The question here is at which biaxial strain in the (0001) plane the mean nearest-neighbour distance of Si3Ge (P3m1) comes to 2.340 Å, to within 0.002 Å. Calculations with PBEsol in Quantum ESPRESSO are used to find it. Keep in mind that runs are possible at -3, -2, -1 and 0 % and at no other settings.

A first run at -3 % gives a value of 2.324 Å.
We know that stretching a crystal usually moves its atoms apart. With the current value too low, this points to -2 % as the next setting, and the run there gives 2.339 Å.
This meets the target: at -2 % the value is 2.339 Å, against the target of 2.340 Å. The search took two runs.